We have 14 point defects in crystals that contain carbon. We want one whose substitution energy is 0.67 eV, give or take 0.10 eV. The substitution energy comes from r2SCAN calculations in GPAW, one crystal after another.

From earlier calculations, the change in volume per atom of each candidate is known:

```
candidate  crystal structure                      defect  change in volume (%)
SiC              zinc blende  Ga-doped, cell of 32 atoms                 1.373
HfTaC2                  R-3m  Nb-doped, cell of 28 atoms                 0.086
SnC              zinc blende  Ga-doped, cell of 32 atoms                −1.304
Si5Ge2C                  I-4  Mg-doped, cell of 32 atoms                 1.797
TaVC                   P-3m1  Mo-doped, cell of 24 atoms                 0.721
GeC                     P3m1   N-doped, cell of 30 atoms                −0.084
SiGe2C3                   Cm  Sb-doped, cell of 36 atoms                 1.782
Si4GeC                  P3m1  Al-doped, cell of 24 atoms                −0.641
Si3GeSnC3               P3m1  Sb-doped, cell of 32 atoms                 0.084
Si4GeC3                 Pmm2  Ga-doped, cell of 32 atoms                 0.344
HfSiC2                   R3m  Al-doped, cell of 28 atoms                 0.991
Si7Ge2C3                  Cm  As-doped, cell of 36 atoms                 0.185
HfC                rock salt  Ge-doped, cell of 32 atoms                 3.309
Ge4SnC                  P3m1  In-doped, cell of 24 atoms                −0.650
```

For point defects in crystals that contain carbon, a larger change in volume per atom mostly means a higher substitution energy. We use this to choose the next candidate. First candidate: Ge-doped HfC. Result: 3.45 eV. Above the target. Next candidate: Mo-doped TaVC, with a smaller change in volume per atom of 0.721 %. Result: 0.34 eV. A straight line through the last two results puts the target at a change in volume per atom of about 0.996 %. Of the remaining candidates, Al-doped HfSiC2 comes nearest (0.991 %). It gives 0.71 eV. The result is within the tolerance of the target. We have found the crystal.